This memo reports a search among 8 crystals of space group Pbca for one with a formation energy of −2.67 eV/atom, to within 0.10 eV/atom. Candidates are calculated one after another with r2SCAN using the unnamed plane-wave code.

For each candidate, the mean nearest-neighbour distance is already known from earlier calculations:

| candidate | mean nearest-neighbour distance (Å) |
|---|---|
| ZnSb | 2.660 |
| CdSb | 2.827 |
| NbSb2O6 | 2.008 |
| VO2 | 1.790 |
| TiO2 | 1.878 |
| CdAs | 2.549 |
| NbBi2O6 | 2.083 |
| NbO2 | 2.056 |

As earlier results for crystals of space group Pbca show, a larger mean nearest-neighbour distance usually means a higher formation energy. Candidates are chosen with this in mind. A first calculation for NbBi2O6 returns −1.80 eV/atom. That is too high, so a crystal with a smaller mean nearest-neighbour distance is next: VO2, with a mean nearest-neighbour distance of 1.790 Å. It gives −2.62 eV/atom. That matches the target of −2.67 eV/atom, and the search ends after two runs.